Using PET-OMAD-S in UPET 0.3.1, I calculate the maximum zone-centre phonon frequency without LO shift of one candidate at a time until one of 9 crystals of three elements reaches 218.3 cm⁻¹, within 10.0 cm⁻¹. I start from the bulk modulus of each candidate, known from earlier calculations:

```
candidate         structure  bulk modulus (GPa)
Ag3PtSn4               P2/m               78.54
In4PN3                P-43m              107.21
CuPdSb2               P-3m1               96.50
KYTe2                  R-3m               29.03
Na2Mg5Sn3            I4/mmm               26.75
InCuAu2                P3m1              118.62
RbHgBr3    cubic perovskite               27.35
VWN2                   Imm2              346.11
Al4AsP3               P-4m2               78.87
```

I choose the next candidate using a trend from earlier results: in crystals of three elements, a higher bulk modulus mostly comes with a higher maximum zone-centre phonon frequency without LO shift. My first calculation is for RbHgBr3, and it gives 154.9 cm⁻¹. To bring the value up, I go to a crystal with a higher bulk modulus: Ag3PtSn4 (78.54 GPa). It gives 198.7 cm⁻¹. If I draw a straight line through the last two results, the target falls at a bulk modulus of about 101.45 GPa. The closest remaining candidate is CuPdSb2, at 96.50 GPa, and it yields 219.6 cm⁻¹. That matches the target of 218.3 cm⁻¹, and I stop after three runs.